This search looks among 12 crystals that contain lead for one whose mean nearest-neighbour distance is 3.1506 Å within 0.0500 Å, calculating candidates one by one with PBEsol in Quantum ESPRESSO 7.5.

The table below gives the known mean atomic mass of each candidate.

| candidate | mean atomic mass (u) |
|---|---|
| SnPbSO2 (P4/mmm) | 77.99 |
| BaPb (Cmcm) | 172.26 |
| CdPb4Te5 (C2/m) | 157.92 |
| Ba2TiPbO6 (P4mm) | 62.57 |
| Nb6GaPb (Pm-3) | 104.29 |
| Sr2ZrPbO6 (I4/m) | 56.97 |
| Sr2ZrPbO6 (Amm2) | 56.97 |
| Zn3PbTe4 (P-43m) | 114.22 |
| PdPb2 (I4/mcm) | 173.61 |
| SrPb3 (Cu3Au type) | 177.30 |
| Si9Pb (I-4m2) | 46.00 |
| Li8PbO6 (R-3) | 23.91 |

The choice of candidates was guided by earlier results for crystals that contain lead, in which a higher mean atomic mass mostly came with a larger mean nearest-neighbour distance. For the first candidate, Nb6GaPb, the calculation gives 2.6092 Å. This is too low, so a crystal with a higher mean atomic mass comes next: CdPb4Te5, whose mean atomic mass is 157.92 u. It gives 3.1215 Å. Since this result lies within the tolerance, the crystal is the one sought, and no further candidates were needed.